The goal is a density of 5.026 g/cm³ for KLaTi2O6 (I-42m), give or take 0.010 g/cm³. The question is what biaxial strain in the (001) plane gets there. We use PBEsol calculations in GPAW to find out. Runs were possible at a fixed set of settings only. These were -1.5, 0, +1.5 and +3 %.

A first calculation at 0 % gives 5.223 g/cm³. The current value is too high. Here the physics helps, since stretching a crystal usually lowers its density. The next setting is therefore +3 %. It gives 5.022 g/cm³. The target is reached, and the search ends after two runs. The runs suggest, by interpolation, that 5.026 g/cm³ itself is reached at about +2.94 %.